Finding a target band gap among crystals of three elements

The task: find, among 11 crystals of three elements, a crystal whose band gap is 2.14 eV, within 0.20 eV. Each candidate gets its own HSE06+D4 calculation in the unnamed plane-wave code. The structures come from an earlier relaxation with PBEsol. We already know the mean atomic mass of every candidate, as the table shows.

\begin{tabular}{lrr}
\hline
candidate & structure & mean atomic mass (u) \\
\hline
GaInN2 & R3m & 53.14 \\
MgSiN2 & Pna2\_1 & 20.10 \\
Ga7SbAs6 & R3m & 75.67 \\
Ga3As2P & Imm2 & 65.00 \\
Ga4SbP3 & R3m & 61.70 \\
Ga3In4As7 & R3m & 85.21 \\
NaCuO & I4/mmm & 34.18 \\
InAgO2 & R-3m & 63.67 \\
LiCuS & P4\_2/mmc & 34.18 \\
Mg2BrCl3 & P-6m2 & 39.14 \\
Al2SiO5 & Cmcm & 20.26 \\
\hline
\end{tabular}

Earlier results for crystals of three elements show that those with a higher mean atomic mass mostly have a smaller band gap. We use this to guide the choice. We start with Ga4SbP3, whose band gap comes out at 0.50 eV. We need a higher value, so we choose Mg2BrCl3, with a lower mean atomic mass of 39.14 u. Its result is 4.20 eV. We fit a straight line to the last two results and read off a mean atomic mass of about 51.70 u. Next is GaInN2, whose mean atomic mass of 53.14 u is closest. It gives 1.27 eV. After three runs, we stop the search. The rule and the results point to a mean atomic mass between 39.14 u and 53.14 u, and no candidate we have not yet tried lies in that window. GaInN2 comes closest, with 1.27 eV.